To find which of 13 films that contain gallium reaches an electron affinity of 4.764 eV to within 0.060 eV, candidates were calculated in turn using r2SCAN as implemented in VASP.

The candidates and their band gap, as known from earlier calculations, are set out below.

| candidate | crystal structure | film | band gap (eV) |
|---|---|---|---|
| Ga3AlN4(010) | Cm | 7.9 Å | 2.3 |
| CsGaS2(001) | C2/c | 8.3 Å | 3.2 |
| Al2GaInSb4(010) | Cm | 4.4 Å | 1.5 |
| Ga2Te5(100) | I4/m | 11.8 Å | 1.2 |
| AlGaInP3(010) | Cm | 5.9 Å | 0.9 |
| GaAlAs2(11-20) | R3m | 12.2 Å | 1.3 |
| AlGa2N3(100) | Cmc2_1 | 9.5 Å | 2.7 |
| Ga2GeS(110) | I-42d | 11.9 Å | 1.2 |
| MgGa2SiN4(100) | I-42m | 11.4 Å | 0.4 |
| Ga3InSb2As2(11-20) | P3m1 | 4.3 Å | 1.7 |
| Ga4Sb3As(010) | Cm | 4.3 Å | 1.3 |
| GaTlSe2(100) | I4/mcm | 11.9 Å | 1.0 |
| Al3Ga2Sb5(11-20) | R3m | 8.7 Å | 0.9 |

The choice was guided by earlier results for films that contain gallium, in which a larger band gap usually accompanied a smaller electron affinity.

For Ga2GeS(110), the first crystal calculated, the electron affinity is 3.950 eV. As the value is below the target, MgGa2SiN4(100) is chosen next for its smaller band gap of 0.4 eV, and it gives 5.652 eV. Since the value exceeds the target, the next candidate is AlGaInP3(010), whose band gap is larger at 0.9 eV. Its result is 4.792 eV. This crystal is therefore the one that was sought, and the search ended there.